### Target band gap within crystals of space group Cmc2_1

Using PBE in FLEUR, candidates from 10 crystals of space group Cmc2_1 are calculated in turn to find a band gap of 4.89 eV, within 0.20 eV. Relaxation was done separately, with PBEsol, ahead of these calculations. The mean atomic mass is already known for every candidate and is listed below.

```
candidate  mean atomic mass (u)
GeSnS2                     63.9
AlB2N3                     15.1
NaSi2N3                    20.2
Pt4Si3Ge                  117.2
GaCuO2                     41.3
Al3SbAs2                   58.8
PdBi                      157.7
NiPt3Si4                   94.5
MgZn2O3                    33.8
MgHg2O3                    78.9
```

Earlier results for crystals of space group Cmc2_1 show that those with a higher mean atomic mass mostly have a smaller band gap. This guides the choice.

GeSnS2 is calculated first and gives 0.63 eV.

Since the value is too low, AlB2N3 is tried next for its lower mean atomic mass of 15.1 u. It gives 4.95 eV.

That matches the target of 4.89 eV within the tolerance. Search done after two runs.